My goal was a lattice parameter a of 2.946 Å for AlRh (CsCl type), within 0.001 Å, by adjusting the pressure. I did the calculations in VASP 6.6.1 at the PBEsol level. Of all the settings, only 0, 1.5, 3 and 6 GPa are open to me for runs.

Starting at 3 GPa, I got a value of 2.959 Å. The value so far was too high. Since pressure usually shortens the lattice parameters, I knew which side to go to, and the next run at 6 GPa gave 2.946 Å. This meets the target of 2.946 Å within the tolerance, and I ended the search after two runs.